**Picking one of the crystals of space group P6_3/mmc by its density**

The task is to find a crystal with a density of 6.15 g/cm³ among 13 crystals of space group P6_3/mmc. A result within 0.30 g/cm³ counts. We run r2SCAN in the unnamed code, one candidate at a time. To guide the choice, we use the mean atomic mass. It is known for all candidates, as listed below.

\begin{tabular}{lr}
\hline
candidate & mean atomic mass (u) \\
\hline
ScInS2 & 56 \\
Ti2S & 43 \\
BaS & 85 \\
Hf2InC & 121 \\
Li3P & 13 \\
Zr2InC & 77 \\
Zr3C2 & 60 \\
HfNi3 & 89 \\
TaCr2 & 95 \\
RbYTe2 & 107 \\
ZnAgN & 62 \\
ScP & 38 \\
Ti2InC & 56 \\
\hline
\end{tabular}

We can use a trend seen in crystals of space group P6_3/mmc. Those with a higher mean atomic mass mostly have a higher density.

1. Candidate one is Hf2InC, with a result of 11.42 g/cm³.
2. Too high, so the next pick has a lower mean atomic mass. That is Zr2InC, at 77 u, and it comes out at 6.98 g/cm³.
3. From a straight line through the last two results, we expect the target near a mean atomic mass of 69 u. Among those left, ZnAgN is nearest, with 62 u. There we get 7.67 g/cm³.
4. This is a setback. ZnAgN took us away from the target, against the rule of thumb. The mean atomic mass alone does not decide the result. We go on. Since the value exceeds the target, the next candidate should have a lower mean atomic mass. This is Ti2S, at 43 u, which yields 4.41 g/cm³.
5. With the result below the target, the search moved to Zr3C2, whose mean atomic mass is higher at 60 u, and obtained 6.23 g/cm³.

This crystal meets the target, 6.15 g/cm³, and we stop after five runs.